We want the pressure at which the lattice parameter a of AlGaCu2O4 (P2/m) reaches 5.009 Å, within 0.006 Å. MACE-MPA-0+D3(BJ) calculations in MACE 0.3.16 answer this. We restrict the search to the settings we can compute, which are 0, 2.5, 5, 7.5 and 10 GPa.

The search starts at 0 GPa, with a result of 5.090 Å. Here pressure usually shortens the lattice parameters. Our result is too high, so 2.5 GPa is the sensible next step. It yields 5.056 Å. We draw a straight line through the last two results. It hits the target near 6.0 GPa. We run at 5 GPa, the closest setting, and get 5.025 Å. The value moves toward the target but stops short. We push on to 10 GPa. This gives 4.971 Å. A straight line through the last two runs reaches the target at about 6.5 GPa. The nearest available setting is 7.5 GPa. It gives 4.997 Å. The target of 5.009 Å sits between the results of 5 GPa and 7.5 GPa, two adjacent settings. Neither is close enough. So the search stops here. The nearer one is 7.5 GPa, which gives 4.997 Å. A straight line between them meets the target at about 6.4 GPa.

Each run from the steps above has one row in the table. The rows follow the order of the runs.

```
pressure (GPa)  a (Å)
0               5.090
2.5             5.056
5               5.025
10              4.971
7.5             4.997
```